Using VASP at the LDA level, I search 10 crystals that contain tin for a band gap of 0.762 eV, with a tolerance of 0.060 eV, calculating one candidate at a time. Before these calculations, I relaxed the crystal structures with a different method, PBE+D3(BJ).

The following table lists the mean atomic mass of all candidates, which is known beforehand.

| candidate | structure | mean atomic mass (u) |
|---|---|---|
| ZrSnTe4 | P2/m | 120 |
| ZrTiSn2Te8 | P2/m | 116 |
| SnO | P4/nmm | 67 |
| SrCa2SnF8 | P4mm | 37 |
| VSnSe3S | P3m1 | 73 |
| TiSnSe2S2 | P3m1 | 65 |
| MgSn5O6 | Cm | 59 |
| SnSeS | P3m1 | 77 |
| PtSnS4 | C2/m | 74 |
| ZnSnO2 | P4mm | 54 |

In earlier results for crystals that contain tin, candidates with a higher mean atomic mass mostly showed a smaller band gap. I choose the next candidate accordingly. For the first candidate, SnSeS, the calculation gives 0.565 eV. The value lies below the target, so I select VSnSe3S, with a lower mean atomic mass of 73 u. I find 0.000 eV. VSnSe3S does not follow the rule of thumb, indicating that factors other than the mean atomic mass also count. With the result below the target, I move to ZnSnO2, whose mean atomic mass of 54 u is lower. The calculation gives 1.379 eV. A linear estimate from the last two points gives a mean atomic mass of about 63 u. I therefore calculate TiSnSe2S2, with 65 u the closest remaining, and get 0.000 eV. Following a straight line through the last two results, the target should lie near a mean atomic mass of 59 u. The closest remaining candidate, MgSn5O6 at 59 u, gives 0.737 eV. I therefore take this crystal as the one I was looking for, since its result meets the target within the tolerance. In total I made five runs.